For La3YO6 (P3m1), the task is to find the strain along [1-100] under uniaxial stress at which the mean nearest-neighbour distance comes to 2.385 Å, give or take 0.003 Å. The runs were done with MACE-MPA-0 in MACE. Keep in mind that we can only run the calculations at -3, -2, -1 and 0 %, so the answer has to be one of those settings.

The first run, at 0 %, gives 2.391 Å. The current result is too high, and stretching a crystal usually moves its atoms apart. Putting those two together, the next setting to try was -2 %. It gave 2.364 Å. The results at -2 % and 0 % bracket the target. A run at -1 %, between them, gives 2.377 Å. Neither -1 % nor 0 % gives a value within the tolerance, although the target of 2.385 Å lies between their results and they are adjacent settings. The closest is 0 %, with 2.391 Å. A linear estimate places the target at about -0.4 %.

Here are the same runs again as a table, in the order they were done.

```
strain (%),mean nearest-neighbour distance (Å)
0,2.391
-2,2.364
-1,2.377
```